For Mg2Pb (antifluorite), the aim is a density of 5.15 g/cm³, within 0.01 g/cm³, and the quantity to be varied is the biaxial strain in the (001) plane. The calculations were carried out at the PBEsol level in SIESTA. Calculations are, however, available only at -1.5, -0.75, 0, +0.75 and +1.5 %, so the answer must be drawn from these settings alone.

The first run, at +0.75 %, gives 5.19 g/cm³. +1.5 % is the setting taken next. The reasoning is straightforward: the value is at present too high, and stretching a crystal usually lowers its density. At +1.5 % the calculation gives 5.15 g/cm³. The result lies within the tolerance, so no further runs are needed.